I searched 11 crystals that contain phosphorus for a Young's modulus of 67.7 GPa, allowing 4.0 GPa. The calculations were made with MACE-MPA-0 in MACE 0.3.16, one candidate after another.

For each candidate, the volume per atom has been calculated previously and is given in the following table.

| candidate | volume per atom (Å³) |
|---|---|
| AlGa4P2N3 (R3m) | 14.69 |
| Bi4PClO4 (C2/m) | 20.24 |
| Sr2SbPO6 (Fm-3m) | 12.89 |
| BaTaPO2 (P4/mmm) | 17.62 |
| Mg2PCl (R3m) | 25.40 |
| AlIn2SbP2 (Imm2) | 27.34 |
| Sc2Hf3PC4 (R3m) | 13.71 |
| Al2Ga4SbP5 (Cm) | 22.13 |
| Al4SbAs2P (I-4) | 23.94 |
| Sc2AlGa3P6 (P31m) | 22.76 |
| Ca3PN (Pm-3m) | 21.31 |

Among crystals that contain phosphorus, a larger volume per atom has mostly gone together with a lower Young's modulus in earlier results, and this guided the search. The first candidate was Sc2Hf3PC4, for which the Young's modulus came out as 288.7 GPa. As the value was too high, I moved to AlIn2SbP2, whose volume per atom of 27.34 Å³ is larger. It gave 70.6 GPa. This is the crystal sought. The search took two runs in total.